This part of the data set records a search for the biaxial strain in the (010) plane that brings the density of YSc3InN5 (Cm) to 5.77 g/cm³, to within 0.01 g/cm³, using calculations with PET-OMAD-S+D3(BJ) in UPET. The settings available for runs are -1, 0, +1 and +2 %, and each run uses exactly one of them.

A first calculation at -1 % returns 5.85 g/cm³.

The result up to here was too high. Given that stretching a crystal usually lowers its density, the appropriate next setting was 0 %, and it gave 5.77 g/cm³. With 5.77 g/cm³ at 0 %, the target is met, after two runs in total.